### A search among crystals that contain indium for a given maximum zone-centre phonon frequency without LO shift

To find a crystal among 11 crystals that contain indium whose maximum zone-centre phonon frequency without LO shift equals 604 cm⁻¹ within 20 cm⁻¹, we calculated the maximum zone-centre phonon frequency without LO shift candidate by candidate using PBE in VASP.

The following table gives, for each candidate, the bulk modulus known from earlier calculations.

<table>
<tr><th>candidate</th><th>structure</th><th>bulk modulus (GPa)</th></tr>
<tr><td>ScAlIn2N4</td><td>P2/m</td><td>186</td></tr>
<tr><td>MgInAg2</td><td>Heusler</td><td>68</td></tr>
<tr><td>InCdAg2</td><td>Pmm2</td><td>65</td></tr>
<tr><td>InP</td><td>wurtzite</td><td>60</td></tr>
<tr><td>ScGaInN3</td><td>P2_1/m</td><td>182</td></tr>
<tr><td>AlGa2In2Sb5</td><td>Imm2</td><td>42</td></tr>
<tr><td>GaIn3Sb2As2</td><td>P-4m2</td><td>44</td></tr>
<tr><td>Al2Ga3InP3N3</td><td>P31m</td><td>104</td></tr>
<tr><td>AlInCu</td><td>half-Heusler</td><td>74</td></tr>
<tr><td>Al3Ga2InP6</td><td>P31m</td><td>77</td></tr>
<tr><td>In4As2PN</td><td>Pm</td><td>60</td></tr>
</table>

The choice of candidates was guided by earlier results for crystals that contain indium, in which a higher bulk modulus mostly goes together with a higher maximum zone-centre phonon frequency without LO shift.

The initial calculation, for In4As2PN, gives 459 cm⁻¹. As the value lies below the target, the search continued with Al2Ga3InP3N3, which has a higher bulk modulus of 104 GPa and gives 542 cm⁻¹. The value falls short of the target, and we therefore selected ScGaInN3, whose bulk modulus of 182 GPa is higher. Its calculation gives 614 cm⁻¹. This candidate is accordingly the crystal in question, which brought the search to an end.